### Tuning the volume per atom of BaZrN2 (R-3m) by biaxial strain in the (10-10) plane

This search varies the biaxial strain in the (10-10) plane for BaZrN2 (R-3m). The target is a volume per atom of 15.94 Å³, give or take 0.04 Å³. The calculations use PBEsol in GPAW. The settings available for runs are -1.6, -0.8, 0, +0.8 and +1.6 %, and no others.

We start at 0 %. The result is 15.57 Å³. The value so far is too low. We know that stretching a crystal usually gives it more volume. This points to +1.6 % as the next setting. It gives 15.93 Å³. The tolerance is met, so the search ends. It took two runs in total.